We want to find the biaxial strain in the (0001) plane that brings the minimum direct gap of ScAlIn2O6 (R3) to 2.861 eV, give or take 0.020 eV, using PBEsol in GPAW 26.7.0. Runs can be done at -2.4, -1.2, 0, +1.2 and +2.4 %, but not at any setting in between or beyond.

We start at 0 % and get 2.990 eV.
The value is above the target, but one run alone cannot tell us which way to move. A second run at -2.4 % gives 3.108 eV.
A straight line through the last two runs reaches the target at about +2.6 %. The nearest available setting is +2.4 %, which gives 2.638 eV.
The runs at 0 % and +2.4 % fall on either side of the target. A run at +1.2 %, in between, gives 2.848 eV.
This result is close enough, so no further runs are needed.
Interpolation between the runs places exactly 2.861 eV at about +1.09 %.